### Choice of biaxial strain in the (0001) plane for a target band gap in Al2GaInP4 (R3m)

We look for the biaxial strain in the (0001) plane at which Al2GaInP4 (R3m) has a band gap of 1.810 eV, within 0.020 eV. The runs use HSE06 in the unnamed code. Before these calculations, the structures were relaxed with PBEsol. The set of settings for which results can be obtained is limited to -3, -2, -1 and 0 %.

The first run, at 0 %, gives 1.950 eV.
The first run, made at the end of the available range, gave too high a value. This leaves the settings on one side only. Of these, -2 % is next, and it yields 1.659 eV.
A line through the last two points meets the target at about -1.0 %. The run at -1 %, the nearest setting, yields 1.817 eV.
The result lies within the tolerance, and the search stops here, after three runs.